We search 9 crystals that contain aluminium for a maximum zone-centre phonon frequency without LO shift of 432.11 cm⁻¹, within 10.00 cm⁻¹, calculating one candidate at a time with LDA in VASP 6.6.1.

We begin from the volumes per atom obtained in earlier calculations, shown for each candidate in the table that follows.

<table>
<tr><th>candidate</th><th>structure</th><th>volume per atom (Å³)</th></tr>
<tr><td>AlAuO2</td><td>R-3m</td><td>10.81</td></tr>
<tr><td>AlGaAsP</td><td>Pmm2</td><td>21.07</td></tr>
<tr><td>AlGa2As3</td><td>P3m1</td><td>22.23</td></tr>
<tr><td>AlInAs2</td><td>R3m</td><td>24.88</td></tr>
<tr><td>YAlO3</td><td>P3m1</td><td>11.40</td></tr>
<tr><td>LiAlTe2</td><td>R-3m</td><td>23.13</td></tr>
<tr><td>TiTaAl2</td><td>P4/mmm</td><td>15.70</td></tr>
<tr><td>AlCuSeS</td><td>R3m</td><td>19.23</td></tr>
<tr><td>AlGa4As3P2</td><td>R3m</td><td>21.18</td></tr>
</table>

Within crystals that contain aluminium, those with a larger volume per atom have in earlier results mostly shown a lower maximum zone-centre phonon frequency without LO shift, so the volume per atom serves as a guide when choosing among the candidates.

1. For the first candidate, YAlO3, the calculation gives 732.90 cm⁻¹.
2. That is too high, so the next candidate should have a larger volume per atom: AlGaAsP, with 21.07 Å³, which gives 428.86 cm⁻¹.

The search is thus finished after two runs, since this crystal is the one we set out to find.